Question: at what pressure is the mean nearest-neighbour distance of ZnBeS2 (P-4m2) equal to 2.155 Å, within 0.002 Å? Method: PBEsol calculations with Quantum ESPRESSO. The choice is limited to 0, 1.5, 3 and 6 GPa, the only settings at which runs can be made.

The first run, at 0 GPa, gives 2.168 Å.

So far the result is too high. We know that pressure usually brings the atoms closer together, so we move to 1.5 GPa and get 2.156 Å. This meets the target within the tolerance, and the search ends.